At which pressure does HfWO5 (Pmn2_1) have a band gap of 0.724 eV? Tolerance 0.010 eV. Runs use PBE in GPAW. The available settings are 0, 2.5, 5 and 10 GPa. Nothing in between can be run.

Run 1, at 0 GPa, gives 0.945 eV.

The value from the first run was too high. That run was already at an end of the available settings. So the search moves to the one side left. Next is 2.5 GPa, with 0.866 eV.

A line through the last two points hits the target near 7.0 GPa. Closest option is 5 GPa. Got 0.804 eV.

From a straight line through the last two results: about 8.2 GPa. Nearest setting, 10 GPa, gives 0.726 eV.

Close enough to 0.724 eV. Search done after four runs.